A crystal with a target change in volume per atom from a set of point defects in crystals that contain lutetium

One candidate at a time, PBEsol calculations in GPAW give the change in volume per atom of 13 point defects in crystals that contain lutetium, until one reaches -2.618 % within 0.300 %.

The distance to the site's neighbours of each candidate is known from earlier calculations:

| candidate | crystal structure | defect | mean distance to neighbours (Å) |
|---|---|---|---|
| LuNiBi | half-Heusler | 25% Au | 2.8603 |
| LuNi2B2C | I4/mmm | S-doped, cell of 30 atoms | 1.6811 |
| LuBi | rock salt | 25% Hf | 3.0289 |
| LuIn3 | Cu3Au type | Zr-doped, cell of 32 atoms | 3.1605 |
| LuPtBi | half-Heusler | 25% Ni | 2.7764 |
| LuBO3 | R-3c | 25% Zn | 1.8229 |
| LuGa3 | Cu3Au type | 25% Ta | 2.8680 |
| Lu2O3 | P-3m1 | Pb-doped, −1.5% biaxial strain in the (0001) plane, cell of 30 atoms | 2.4233 |
| Lu2MgS4 | spinel | Au-doped, cell of 28 atoms | 2.4698 |
| LuOs3B2 | P6/mmm | Al-doped, cell of 36 atoms | 2.4752 |
| LuScTi2O7 | C2 | 25% V | 1.8100 |
| Lu2AgIrBi2 | R3m | Pt-doped, cell of 24 atoms | 2.8613 |
| LuInAu2 | Heusler | Pb-doped, cell of 32 atoms | 3.0394 |

For point defects in crystals that contain lutetium, earlier results show that a larger distance to the site's neighbours mostly goes with a smaller change in volume per atom, and the choice of candidates follows this.

First, Au-doped Lu2MgS4 is calculated: -0.343 %.

The value is above the target. A candidate with a larger distance to the site's neighbours, LuGa3 with 25% Ta at 2.8680 Å, gives -3.564 %.

A straight line through the last two points meets the target at a distance to the site's neighbours of about 2.7510 Å, so LuPtBi with 25% Ni (2.7764 Å) is next. It gives -2.739 %.

This lies within tolerance, so this crystal is the one sought.